Among 8 crystals of space group P3m1 that contain rhodium we look for a crystal whose density of states near the Fermi level is 0.7 states/eV per atom to within 0.1 states/eV per atom. Each candidate is calculated separately with r2SCAN, using VASP. The structures used here come from an earlier relaxation with PBEsol. The mean atomic mass of each candidate is already known and listed below.

\begin{tabular}{lr}
\hline
candidate & mean atomic mass (u) \\
\hline
Al3NiRhIr & 72 \\
PtRhRu2 & 125 \\
PtRhMo2 & 122 \\
Co3Rh3Ru2 & 86 \\
AlRh & 65 \\
Al3CoRh4 & 69 \\
CoRh & 81 \\
CuRh & 83 \\
\hline
\end{tabular}

Among crystals of space group P3m1 that contain rhodium, earlier results show a common trend: the higher the mean atomic mass, the higher the density of states near the Fermi level, in most cases. This trend directs the search.

1. The calculation for PtRhMo2, the first candidate, gives a density of states near the Fermi level of 1.0 states/eV per atom.
2. Since the value exceeds the target, we turn to a crystal with a lower mean atomic mass, Co3Rh3Ru2 (86 u). Its result is 1.0 states/eV per atom.
3. This is too high, so a crystal with a lower mean atomic mass is taken next: AlRh, with 65 u. It gives 0.7 states/eV per atom.

This crystal is the one sought, and the search ends.